Of 9 crystals that contain copper, one was sought with a Young's modulus of 119 GPa, within 3 GPa. The Young's modulus was calculated candidate by candidate, using EAM in LAMMPS.

Earlier calculations had given the volume per atom for every candidate. These values are listed below.

```
candidate          volume per atom (Å³)
Co2Cu3 (Immm)                      11.6
CuPd3 (I4/mmm)                     14.1
Co3Ni3Cu2 (P-4m2)                  11.2
Cu4AgPt (Cm)                       13.0
Co9Cu5 (P3m1)                      11.4
Co3Ni3Cu2 (Pmm2)                   11.2
CoCuAu2Pd2 (Pm)                    14.6
Al2Cu (I4/mmm)                     13.4
Cu3AgPt2 (Pm)                      13.5
```

For crystals that contain copper, earlier results showed volume per atom and Young's modulus moving in opposite directions: where the volume per atom was larger, the Young's modulus was mostly lower. The candidates were chosen accordingly. Started with Co2Cu3, which gave 150 GPa. Since the value was too high, the next candidate needed a larger volume per atom. Al2Cu, at 13.4 Å³, was run and gave 190 GPa. Contrary to the guide, Al2Cu gave a result further from the target, which showed that the volume per atom was not all that counted. Search continued. To bring the value down toward the target, a larger volume per atom was tried: CoCuAu2Pd2, at 14.6 Å³, which gave 121 GPa. The value fell within the tolerance, so the search ended with this crystal.